Finding the strain along [001] under uniaxial stress that gives B2PN (P-4m2) a target Young's modulus

Using PBEsol in Quantum ESPRESSO, the strain along [001] under uniaxial stress was adjusted from run to run to bring the Young's modulus of B2PN (P-4m2) to 494.77 GPa, within 0.60 GPa. The available settings are limited to -1, -0.5, 0, +0.5 and +1 %.

Run 1 is at 0 % and gives 491.76 GPa. Too low so far. To establish the direction, a second point is taken at −1 %, which yields 497.43 GPa. The last two runs, joined by a straight line, point to about −0.53 %. Taking the nearest available setting, −0.5 %, gives 494.69 GPa. That lies close enough to 494.77 GPa, and the search stops after three runs.